The task is to find, among 14 crystals that contain barium, a crystal whose elastic constant C44 lies within 5.0 GPa of 35.5 GPa. Candidates are calculated one after the other with rigid-ion Morse in LAMMPS.

Values of the volume per atom for all candidates come from earlier calculations and are shown here.

```
candidate     structure  volume per atom (Å³)
Ba2TiSiO6         Fm-3m                 12.05
BaZrFe2O6            R3                 12.34
Ba3TiSn2O9       P4/mmm                 13.64
BaCaSn2O6         Fm-3m                 13.52
BaCaTiO4           I4mm                 13.96
BaSrZr2O6         I-42m                 14.52
Ba4ZrSn3O12       Im-3m                 14.22
BaCaZr2O6         Fm-3m                 14.42
BaSr2ZrTi2O9      P-3m1                 13.02
BaSr2Ge3O9       P4/mmm                 11.49
Ba6SiSnO10        I-42m                 17.94
Ba3SnO5          I4/mcm                 18.69
BaSnO3              R-3                 16.20
Ba2ZrTiO6        P4/mmm                 13.77
```

Since earlier results for crystals that contain barium show that those with a larger volume per atom mostly have a lower elastic constant C44, the volume per atom of each candidate offered a guide to where its elastic constant C44 would lie. The search starts with BaSrZr2O6, which gives an elastic constant C44 of 77.8 GPa. With the value too high, a candidate with a larger volume per atom follows. BaSnO3, whose volume per atom is 16.20 Å³, gives 41.7 GPa. This is above the target, and Ba6SiSnO10 is chosen next for its larger volume per atom of 17.94 Å³. It yields 41.0 GPa. The result is too high. Turning to a larger volume per atom, the next candidate is Ba3SnO5 (18.69 Å³), which gives 38.9 GPa. The crystal therefore meets the condition, and no further candidates need to be checked.